Adjusting the strain along [001] under uniaxial stress to reach a target isotopically pure lattice thermal conductivity at 300 K in GeO2 (rutile)

At which strain along [001] under uniaxial stress does the isotopically pure lattice thermal conductivity at 300 K of GeO2 (rutile) reach 45.35 W/(m K), within 0.20 W/(m K)? To answer this I ran calculations with PET-OMAD-S in UPET 0.3.1. Runs are possible only at the following settings: -3, -2, -1 and 0 %.

At 0 %, the first calculation gave 42.36 W/(m K). -2 % was tried next, because the first run, made at the end of the range of settings, gave a value that was too low and left candidates on one side only. It gave 45.36 W/(m K). As this is within the tolerance, no further runs were needed. The search took two runs in total.